We sought the biaxial strain in its plane at which the film height of FeBi2Se4 (single layer) reaches 9.5 Å, within 0.1 Å, using MACE-MPA-0 calculations in MACE 0.3.16. Runs can be carried out only at 0, +1.5, +3 and +6 %, with no intermediate settings.

The first run, at +3 %, gives 9.8 Å. This exceeds the target, so a second run at +1.5 % was needed to see which way to proceed, and it gives 10.0 Å. From a straight line through the last two points, the target should lie at roughly +5.3 %. The run at +6 %, the nearest setting available, yields 9.5 Å. The result lies close enough to 9.5 Å to fall within the tolerance, and no further runs are needed.